This record covers a search among 11 crystals of space group P-6m2 for an effective electron mass of 3.084 mₑ within 0.010 mₑ. The effective electron mass of each candidate was calculated individually, using SCAN in VASP. Previously calculated band gaps of the candidates are listed below.

```
candidate   band gap (eV)
Ca3SeS2              2.32
Na2Be2SbAs           1.00
KCdCClO3             2.09
KCdHCO3              1.89
K2Be2SbAs            0.76
La2AlBiO6            2.55
Li2Be2SbAs           1.05
Pb4Se3S              1.33
Mg3SeS2              2.58
Ba3SeS2              2.46
La2HS2F              2.43
```

Earlier results for crystals of space group P-6m2 showed that those with a larger band gap mostly had a larger effective electron mass. This trend was used to choose the next candidate.

The first candidate was KCdCClO3, with an effective electron mass of 0.361 mₑ. To bring the value up, a larger band gap was needed. La2AlBiO6, at 2.55 eV, was calculated and returned 3.086 mₑ. This crystal matched the requirement, and the search ended after two runs.